For LiTaO3 (R3c), which biaxial strain in the (11-20) plane gives a minimum direct gap of 3.723 eV? Within 0.020 eV is close enough. Calculations with PBEsol in Quantum ESPRESSO will tell. Runs are only possible at -2.4, -1.2, 0, +1.2 and +2.4 %.

A first calculation at 0 % gives 3.874 eV. That is too high. One run cannot show which way to go, so we try a second setting, at −1.2 %. It gives 3.916 eV. The last step was in the wrong direction. We try +2.4 % instead, on the other side, which gives 3.668 eV. From the last two runs, a linear estimate gives roughly +1.6 %. The closest setting we can use is +1.2 %. There the value is 3.759 eV. No setting meets the target. The settings +1.2 % and +2.4 % are neighbours, and 3.723 eV falls between their results. Both miss the tolerance. The nearer is +1.2 %, with 3.759 eV. Linear interpolation puts the target at roughly +1.7 %.